Among 16 crystals that contain gallium, the search looks for an elastic constant C11 of 177.23 GPa, within 5.00 GPa. Each candidate is calculated in turn with PBEsol in VASP 6.6.1. For each candidate, the formation energy from earlier calculations is as follows.

```
candidate        structure  formation energy (eV/atom)
TiGa3               I4/mmm                       -0.44
GaIn2SbAs2           I-4m2                       -0.15
GaB2P3               I-4m2                       -0.24
Ga4Sb2AsP            I-42m                       -0.19
Al3Ga2As4P           I-4m2                       -0.41
Al2Ga2Sb3As            R3m                       -0.14
Al3GaIn2Sb6           P3m1                       -0.07
Li3Ga2                R-3m                       -0.34
La2Al3Ga3Pd4        P6/mmm                       -0.82
Ga4In2Sb3As3          P3m1                       -0.17
Ga3AsP2              I-4m2                       -0.37
Ga4AsP3              I-42m                       -0.38
Ga2InAsP2            I-4m2                       -0.29
LiGa2Ir            Heusler                       -0.51
Al2GaAsP2            I-4m2                       -0.46
Ga2Pd         antifluorite                       -0.44
```

Earlier results for crystals that contain gallium show that those with a higher formation energy mostly have a lower elastic constant C11. This guides the choice here.

First: Ga4In2Sb3As3, with an elastic constant C11 of 99.22 GPa. That is too low, so a crystal with a lower formation energy is next: Al2GaAsP2, at -0.46 eV/atom. It gives 150.81 GPa. Too low, so next is LiGa2Ir, with its lower formation energy (-0.51 eV/atom). It comes out at 158.34 GPa. Too low. Next comes La2Al3Ga3Pd4, with a lower formation energy of -0.82 eV/atom, giving 175.33 GPa. This crystal is the one looked for, found after four runs.